Finding the pressure that gives FeAs (Pnma) a chosen mean nearest-neighbour distance

Which pressure yields a mean nearest-neighbour distance of 2.32 Å (within 0.01 Å) for FeAs (Pnma)? We answer with PBE calculations in VASP 6.6.1. Runs are possible at 0, 5, 10 and 20 GPa, and at no other setting.

We start at 0 GPa and obtain 2.34 Å. The current result is too high. We use the fact that pressure usually brings the atoms closer together and choose 10 GPa as the next setting. This run gives 2.30 Å. The linear estimate from the last two runs points to about 5.0 GPa. We run at 5 GPa, the closest available setting, and obtain 2.32 Å. We accept this result, since it falls within the tolerance around the target 2.32 Å. The search ends after three runs.